Screening crystals of space group R-3 that contain oxygen for a target mean nearest-neighbour distance

Among 9 crystals of space group R-3 that contain oxygen, I'm looking for one whose mean nearest-neighbour distance comes to 2.2292 Å, within 0.0080 Å. Method: optB88-vdW in SIESTA, one candidate per run. For reference, the mean atomic mass of each candidate, known beforehand:

```
candidate	mean atomic mass (u)
NaNbO3	32.78
CdTiO3	41.65
Sr2LaRuO6	51.12
LiNbO3	29.57
LiBiO3	52.78
AgBiO3	72.97
ZnSiO3	28.29
KNbO3	36.00
MgGeO3	28.99
```

The choice leans on earlier results for crystals of space group R-3 that contain oxygen, where a higher mean atomic mass has mostly meant a larger mean nearest-neighbour distance.

The first run is for LiNbO3: 1.9497 Å. Too low. Going to a higher mean atomic mass, I picked AgBiO3 (72.97 u), which gives 2.2309 Å. This crystal fits the target of 2.2292 Å. The search ends here.